This section reports on a search for the share of F replaced by Br at which NaF (rock salt) attains an effective electron mass of 0.40 mₑ, with a tolerance of 0.01 mₑ. All runs use vdW-DF-cx in SIESTA. Calculations can be carried out only at the following settings: 0, 25, 50, 75 and 100 %.

The initial run was made at 0 % and produced 0.56 mₑ. The first run used the setting at one end of the range, and its value came out too high. That leaves only the settings on one side, so 50 % is tried next. It gives 0.42 mₑ. The last step went in the right direction but not far enough, so the next run was made further on, at 100 %. It gave 0.33 mₑ. Since the target falls between the values obtained at 50 % and 100 %, an intermediate setting, 75 %, was chosen next. The result was 0.37 mₑ. The search ends without a setting that satisfies the tolerance. The target of 0.40 mₑ falls between the results for the adjacent settings 50 % and 75 %, and both remain outside the tolerance. Of these, 50 % comes closest, giving 0.42 mₑ. A straight line between the two results would reach the target at about 60 %.